For Ta3WO8 (Pmmm), the question was at which strain along [100] under uniaxial stress its density would equal 10.190 g/cm³, to within 0.007 g/cm³. Runs with PET-MAD-S 1.6 in UPET 0.3.1 were made to answer it. Only the settings -1.6, -0.8, 0, +0.8 and +1.6 % were available for the runs.

The first value obtained, at 0 %, was 10.256 g/cm³. At this stage the result was too high. It is known that stretching a crystal usually lowers its density, so the search moved to +0.8 %. There the value was 10.218 g/cm³. A straight line through the last two runs reached the target at about +1.39 %. The nearest available setting was +1.6 %, which gave 10.189 g/cm³. The result lay within the tolerance of the target, so the search for 10.190 g/cm³ was complete after three runs.